One of 10 crystals of space group I4/mmm that contain oxygen is to be found whose elastic constant C33 is 176.0 GPa, to within 4.0 GPa. PBE calculations in VASP treat one candidate at a time. From earlier calculations, the candidates have the following formation energies:

\begin{tabular}{lr}
\hline
candidate & formation energy (eV/atom) \\
\hline
Sc2TeO2 & -2.74 \\
Sr4P2O & -1.55 \\
Sr4As2O & -1.61 \\
Sr4Bi2O & -1.49 \\
LiAgO & -1.06 \\
Sc2SeO2 & -2.87 \\
Bi2TeO2 & -0.90 \\
Ba2PbO4 & -1.97 \\
Sr4Sb2O & -1.58 \\
Ba2SnO4 & -2.33 \\
\hline
\end{tabular}

Guide: among crystals of space group I4/mmm that contain oxygen, earlier results link a higher formation energy with a lower elastic constant C33 in most cases.

Starting with Ba2PbO4, the calculation gives 169.5 GPa.

To raise the result, the next crystal has a lower formation energy: Ba2SnO4, -2.33 eV/atom, giving 177.9 GPa.

This crystal meets the target 176.0 GPa, and the search ends.